Using PBE in VASP 6.6.1, I searched for the biaxial strain in the (001) plane at which Ta3NbO10 (Pmm2) has a mean nearest-neighbour distance of 1.9528 Å, with a tolerance of 0.0009 Å. Because the available runs cover just 0, +0.5, +1 and +1.5 %, the question can only be answered to the resolution of these settings.

I started at 0 %, which gives 1.9396 Å. It is known that stretching a crystal usually moves its atoms apart. As the result up to this point was too low, this pointed towards +0.5 %, which gave 1.9447 Å. A straight line through the last two runs reaches the target at about +1.29 %. The nearest available setting is +1.5 %, which gives 1.9545 Å. The target lies between the results at +0.5 % and +1.5 %, so the next run was at +1 %, between the two. It gives 1.9498 Å. Although 1.9528 Å falls between the results for the adjacent settings +1 % and +1.5 %, neither result is within the tolerance, so no suitable setting was found. The best available is +1.5 %, which gives 1.9545 Å. A linear estimate between the two places the target at about +1.32 %.